## Finding a crystal with a wanted density among crystals of three elements

We calculate the density of 11 crystals of three elements with PBEsol in VASP, one candidate at a time, until one comes within 0.400 g/cm³ of 8.029 g/cm³.

The table below lists the mean atomic mass of each candidate, which is already known.

| candidate | structure | mean atomic mass (u) |
|---|---|---|
| Sc3PO7 | R3m | 25.26 |
| AlNi2W | Heusler | 82.05 |
| Y3Al5N8 | Cm | 32.11 |
| Y2CdS4 | spinel | 59.78 |
| Zn2Cd3Pt3 | Pmm2 | 131.65 |
| Pt6SiGe3 | C2/m | 141.65 |
| MgPdF6 | R-3 | 30.59 |
| Ta2GeTe | Imm2 | 140.53 |
| HfRhSb | half-Heusler | 134.39 |
| CeCoSi | P4/nmm | 75.71 |
| Nb2NO | R-3m | 53.95 |

In earlier results for crystals of three elements, the density was mostly higher where the mean atomic mass was higher. We use that to pick the next candidate. Our first calculation is for HfRhSb, with a result of 11.120 g/cm³. We need to come down, so we try AlNi2W, whose mean atomic mass of 82.05 u is lower. The calculation gives 10.893 g/cm³. Above target. Going to a lower mean atomic mass, we calculate Nb2NO (53.95 u) and get 8.197 g/cm³. This crystal meets the target within the tolerance. The search took three runs in total.